Screening point defects in crystals that contain iridium for a given substitution energy

Using PBE in Quantum ESPRESSO, the substitution energy is calculated for candidates from a set of 9 point defects in crystals that contain iridium, one after another, until one reaches -5.6 eV within 0.1 eV.

For each candidate, the change in volume per atom has already been calculated. These values are given in the table that follows.

```
candidate   crystal structure                      defect  change in volume (%)
PtIr3                    Cmmm  Au-doped, cell of 32 atoms                  0.41
PtIrO4                P-42_1m  Cl-doped, cell of 24 atoms                  4.71
Lu2AgIrBi2                R3m  Ru-doped, cell of 24 atoms                 -0.10
Ir3WO8                   Immm  Al-doped, cell of 24 atoms                 -1.68
CoIr2Si6                P-3m1  As-doped, cell of 36 atoms                  0.74
Ti6Al16Ir7              Fm-3m  Nb-doped, cell of 29 atoms                 -0.03
SrIr2             cubic Laves  Au-doped, cell of 24 atoms                  1.08
Sc4Ir7Si6               Im-3m  Sb-doped, cell of 34 atoms                  1.80
Ir                        fcc  Pd-doped, cell of 27 atoms                  0.19
```

Earlier results for point defects in crystals that contain iridium indicate that the change in volume per atom and the substitution energy mostly rise together. Candidates with a larger change in volume per atom are therefore expected to have a higher substitution energy. Starting with Cl-doped PtIrO4, the search obtains a substitution energy of 2.6 eV. This is too high, so the next candidate should have a smaller change in volume per atom: Al-doped Ir3WO8, with -1.68 %. It gives -5.6 eV. Since this result is within the tolerance of the target value, the search among the candidates is complete.